We searched for the pressure that brings the density of ZrReTe2S2 (P-6m2) to 7.15 g/cm³ within 0.02 g/cm³, calculating each setting with r2SCAN+rVV10 in VASP. The available runs are restricted to 0, 0.5, 1, 1.5 and 2 GPa, and intermediate settings were not computed.

Starting at 2 GPa, we obtain 7.51 g/cm³. It is known that pressure raises the density. As the value so far is too high, the search turned to 1 GPa, where the result was 7.35 g/cm³. By a linear estimate from the last two results the target lies near -0.25 GPa, so the next run was at 0 GPa, the closest available, giving 7.15 g/cm³. The target, 7.15 g/cm³, is thus reached within the tolerance after three runs, and the search ends.

A complete list of these runs, in the order in which they were made, is given in the table that follows.

```
pressure (GPa)  density (g/cm³)
2                          7.51
1                          7.35
0                          7.15
```